## Crystals of space group P2_1/c: screening for a given density

The question is which of 9 crystals of space group P2_1/c has a density of 8.15 g/cm³, within 0.20 g/cm³. I calculated candidates one at a time using PBEsol in VASP 6.6.1. Known mean atomic mass of the candidates:

| candidate | mean atomic mass (u) |
|---|---|
| RbHSO4 | 26.08 |
| SrVN2 | 41.64 |
| HfSnO4 | 60.20 |
| TiVO4 | 27.13 |
| Pt5Se4 | 143.48 |
| K2Zn2O3 | 36.71 |
| CsHSO4 | 32.85 |
| ZrS2 | 51.78 |
| KHSO4 | 19.45 |

For crystals of space group P2_1/c, earlier results point to a pattern: a higher mean atomic mass usually comes with a higher density. That is what I went by here.

I began with SrVN2 and got 4.74 g/cm³.

Below the target, so I went to a higher mean atomic mass. HfSnO4 (60.20 u) gives 8.12 g/cm³.

This is the crystal I was looking for, so the search ends here.